# Tuning the in-plane stress of W3MoSi8 (C2/m) through the biaxial strain in the (010) plane

The question is at what biaxial strain in the (010) plane the in-plane stress of W3MoSi8 (C2/m) equals 12.548 GPa, give or take 2.000 GPa. Each run is a PET-OMat-S calculation in UPET. The choice is limited to -3, -1.5, +1.5 and +3 %. Settings in between can't be run.

The first run, at −1.5 %, gives −8.595 GPa. The value so far is too low. Since more stretching needs more tensile stress, the next setting to try is +1.5 %. It gives 7.268 GPa. The linear estimate from the last two runs is about +2.5 %. The closest available setting is +3 %, and it gives 13.437 GPa. This meets the target, and we stop.